**How to pick, from crystals of space group I-42m, a crystal with a chosen formation energy**

Which of 14 crystals of space group I-42m has a formation energy of −0.4143 eV/atom, within 0.0900 eV/atom? We calculate the formation energy with r2SCAN in VASP, one candidate at a time.

Here is the mean nearest-neighbour distance for each candidate, as found in earlier calculations.

```
candidate	mean nearest-neighbour distance (Å)
GaInAg2S4	2.38
Al3InSb4	2.69
LuY2ScO6	2.20
In2CdGeAs4	2.52
Al4CN2O	1.91
AlGaIn2Te4	2.83
ScGaAg2S4	2.38
Li3VO4	1.81
Li2MgGeSe4	2.44
GaInCu2S4	2.32
In4SbAsP2	2.62
CoCu2PbSe4	2.43
MgGa2Se4	2.45
GaInAu2S4	2.38
```

Among crystals of space group I-42m, earlier results show that the formation energy is mostly higher when the mean nearest-neighbour distance is larger. This guides our choice of candidate.

Starting with Al4CN2O, we get a formation energy of −1.5602 eV/atom. We are below the target, so we go to LuY2ScO6, whose mean nearest-neighbour distance of 2.20 Å is larger. This gives −3.2077 eV/atom. This is a reminder that a rule of thumb can fail: LuY2ScO6 took us further from the target. The mean nearest-neighbour distance is not the only factor, so we keep searching. To bring the value up toward the target, we try AlGaIn2Te4, with a larger mean nearest-neighbour distance of 2.83 Å. The result is −0.4112 eV/atom. This is within the tolerance of the target, so this crystal is the one we were looking for.